The task is to set the share of Si replaced by Ge so that the density of MoSi2 (P6_222) is 8.65 g/cm³, give or take 0.10 g/cm³. We use PBEsol calculations in GPAW. The runs are limited to 0, 33.3, 50, 83.3 and 100 %.

We begin with a run at 33.3 %. It gives 7.30 g/cm³. That is too low. To find out which way to go, we make a second run at 50 %. The result is 7.75 g/cm³. From the last two runs, a straight line puts the target near 83 %. We use 83.3 %, which is nearest. This gives 8.60 g/cm³. That is close enough to the target of 8.65 g/cm³. The search stops here.